Selection of a crystal of prescribed band gap from crystals that contain tin

Objective: one of 10 crystals that contain tin with a band gap of 2.19 eV, to within 0.06 eV. Method: PBE0 in VASP, one candidate per run. Structural relaxation was performed with rVV10 before the property calculations. Known values of mean atomic mass for all candidates are as follows.

| candidate | mean atomic mass (u) |
|---|---|
| MgGe2SnO4 (Amm2) | 44 |
| GeSnC2 (P-6m2) | 54 |
| GeSnBi4Te8 (C2/m) | 146 |
| MgSn3O4 (Amm2) | 56 |
| Ge4Sn4Te9S3 (P1) | 100 |
| GeSnS3 (P2_1/c) | 58 |
| GeSnTe3 (P2_1/c) | 115 |
| GeSnBi4S8 (C2/m) | 92 |
| SnS (Pnma) | 75 |
| Ge2Sn2TeS5 (P2_1) | 67 |

Earlier results for crystals that contain tin show that a higher mean atomic mass mostly accompanies a smaller band gap. This trend guides the choice of candidates.

Initial candidate: Ge2Sn2TeS5, with 2.61 eV. The next candidate, GeSnBi4S8, has a higher mean atomic mass of 92 u, chosen because the last result was too high. Its result is 1.66 eV. Linear estimate: mean atomic mass of about 78 u. Among the remaining candidates, SnS (75 u) is nearest and yields 2.22 eV. As this result lies within tolerance of the target value, this crystal is the one sought.